We sought, among 14 crystals that contain tin, a crystal with a minimum direct gap of 1.151 eV, within 0.100 eV. The minimum direct gap was calculated for one candidate at a time with r2SCAN in GPAW. The following table lists, for each candidate, the formation energy established in earlier calculations.

| candidate | formation energy (eV/atom) |
|---|---|
| RbSn2P3O12 (R-3) | -2.238 |
| HfSiGe2Sn4O16 (Fmmm) | -2.130 |
| GaSnCl5 (Immm) | -1.089 |
| ZrSnS4 (Imma) | -1.112 |
| SnSe2 (Fd-3m) | -0.423 |
| SiGe2Sn (Pmm2) | 0.090 |
| Ge2SnC3 (P3m1) | 0.633 |
| SnAs2H5CI3 (Amm2) | 0.162 |
| Sc2Sn2Se5 (Cm) | -1.201 |
| TaSn2BiO6 (R-3) | -1.800 |
| K2GeSnI6 (Pm) | -1.066 |
| Sc2Sn2O7 (Fd-3m) | -2.666 |
| Zn5SnTe6 (P3m1) | -0.454 |
| Al2SnPbO6 (I-42m) | -2.168 |

Among crystals that contain tin, a higher formation energy has in earlier results mostly gone with a smaller minimum direct gap. The selection of candidates was guided accordingly. We began with SnSe2, obtaining a minimum direct gap of 0.808 eV. The value lies below the target. The next candidate, Zn5SnTe6, has a lower formation energy of -0.454 eV/atom and yields 1.106 eV. The search thus ends with this crystal, whose value agrees with the target of 1.151 eV within the tolerance.